With WC in ABINIT 10.8.3, the volume per atom of 12 crystals that contain zirconium is calculated in turn to find one within 0.300 Å³ of 17.167 Å³.

The mean atomic mass of each candidate is already known:

| candidate | mean atomic mass (u) |
|---|---|
| Ba2ZrTiO6 (Fm-3m) | 51 |
| ZrO2 (I4_1/amd) | 41 |
| ZrSiC2 (P6_3mc) | 36 |
| LiZrAlPd (F-43m) | 58 |
| ZrS2 (fluorite) | 52 |
| BaSrZr2O6 (P4/mmm) | 50 |
| Sr2ZrTiO6 (Fm-3m) | 41 |
| ZrIrAs (half-Heusler) | 119 |
| BaSrZrTiO6 (F-43m) | 46 |
| SrZrO3 (cubic perovskite) | 45 |
| ZrRu (CsCl type) | 96 |
| ZrS2 (P4_2/nmc) | 52 |

In earlier results for crystals that contain zirconium, mean atomic mass and volume per atom mostly rise together, a higher mean atomic mass coming with a larger volume per atom. The next candidate is chosen accordingly.

Calculated first, BaSrZr2O6 gives 14.372 Å³. Too low. Moving to a higher mean atomic mass, the next candidate is LiZrAlPd (58 u), which yields 15.706 Å³. That is too low, so a crystal with a higher mean atomic mass comes next: ZrRu, with 96 u. It gives 16.983 Å³. That meets the target of 17.167 Å³, and the search stops after three runs.